## Which of the crystals that contain indium has the wanted longitudinal speed of sound

The task is to find which of 9 crystals that contain indium has a longitudinal speed of sound of 3.968 km/s, within 0.200 km/s. The longitudinal speed of sound is calculated for one candidate at a time, with PET-OMat-S in UPET.

Each candidate has already had its volume per atom calculated, and these earlier results are summarised below.

\begin{tabular}{lrr}
\hline
candidate & structure & volume per atom (Å³) \\
\hline
InCuAu2 & P4/mmm & 17.5 \\
In2HgS4 & I-4 & 27.2 \\
Al2In3As3P2 & R3m & 25.8 \\
ScInN2 & Amm2 & 12.3 \\
InAlN2 & P3m1 & 13.2 \\
InN & rock salt & 13.1 \\
Sc4Al2InN7 & R3m & 10.9 \\
Al2InB3SbAs5 & Cm & 20.3 \\
AlIn4P2N3 & R3m & 18.6 \\
\hline
\end{tabular}

Within crystals that contain indium, those with a larger volume per atom have in earlier results mostly shown a lower longitudinal speed of sound, so the volume per atom serves as a guide when choosing among the candidates.

The search starts with InAlN2, for which the result is 6.797 km/s. The value is too high. A larger volume per atom should help, so we take Al2In3As3P2, whose volume per atom is 25.8 Å³, and obtain 4.770 km/s. The result is too high, so we pick In2HgS4, which has a larger volume per atom of 27.2 Å³. Its calculation gives 3.135 km/s. After three runs, the search stops without finding the crystal it was meant to find. The rule behind the search and the values obtained so far place the wanted volume per atom between 25.8 Å³ and 27.2 Å³, but no remaining candidate has a volume per atom in that range. Of the crystals computed, Al2In3As3P2 came closest, with 4.770 km/s.